Using PBEsol in VASP, the volume per atom is calculated for candidates from 13 crystals that contain calcium in turn until one lies within 0.80 Å³ of 23.91 Å³.

The following table gives the known mean atomic mass of each candidate.

```
candidate             mean atomic mass (u)
Ca3BiAs2P (P-6m2)                    72.86
Rb3Ca2Cl7 (I4/mmm)                   48.73
SrCaHfTaO6 (I-4)                     58.31
CaPd2 (cubic Laves)                  84.31
CaCoSi2O6 (C2/c)                     25.12
Ca4Bi2S (I4/mmm)                     87.19
Ba2SrCaTi4O12 (I4mm)                 39.29
CaCd2 (P6/mmm)                       88.30
CaLiPb2 (F-43m)                     115.35
CaNbVO6 (Cm)                         31.10
Ba2CaReS6 (I4/m)                     69.33
CaTe (CsCl type)                     83.84
CaMg2Hg3O6 (C2/m)                    65.54
```

Earlier results for crystals that contain calcium show that those with a higher mean atomic mass mostly have a larger volume per atom. This guides the choice of the next candidate. Starting with CaNbVO6, the result is 12.84 Å³. Since the value is below the target, a crystal with a higher mean atomic mass is chosen next. This is CaMg2Hg3O6 (65.54 u), which gives 14.49 Å³. The value falls short of the target, so the search moves to a higher mean atomic mass. CaCd2, at 88.30 u, gives 24.82 Å³. Fitting a straight line to the last two points gives a target mean atomic mass near 86.30 u. Ca4Bi2S, with 87.19 u, is the nearest candidate left and gives 30.99 Å³. For Ca4Bi2S, the result departs from the rule of thumb and moves away from the target. Factors besides mean atomic mass play a role here. The search proceeds. To bring the value down, Ba2CaReS6 is calculated next, with a lower mean atomic mass of 69.33 u. It yields 23.96 Å³. This is within the tolerance. The search ends after five runs with this crystal.